**NbN (WC type): finding the strain along [11-20] under uniaxial stress that gives the wanted density**

At which strain along [11-20] under uniaxial stress does the density of NbN (WC type) come to 8.269 g/cm³, within 0.007 g/cm³? We run r2SCAN calculations in the unnamed code to find out. At present the workflow accepts just the settings -3, -2, -1 and 0 %.

The first run, at 0 %, gives 8.174 g/cm³. The result so far is too low. Since stretching a crystal usually lowers its density, the search moves to -1 %, which gives 8.220 g/cm³. The last two runs define a straight line that meets the target at roughly -2.1 %. We take -2 %, the nearest available setting, and obtain 8.269 g/cm³. This is within the tolerance, so the search ends.